Using r2SCAN in VASP 6.6.1, we look for the strain along [1-100] under uniaxial stress at which ZrTiCN (R3m) reaches a mean nearest-neighbour distance of 2.1907 Å, allowing 0.0020 Å either way. Runs can only be done at the following settings: -2.4, -1.6, -0.8 and 0 %.

Our first run is at 0 %, with a result of 2.2144 Å.

The value so far is too high. Since stretching a crystal usually moves its atoms apart, the next setting to try is −1.6 %, and it gives 2.1920 Å. That lands within the tolerance, so we are done after two runs.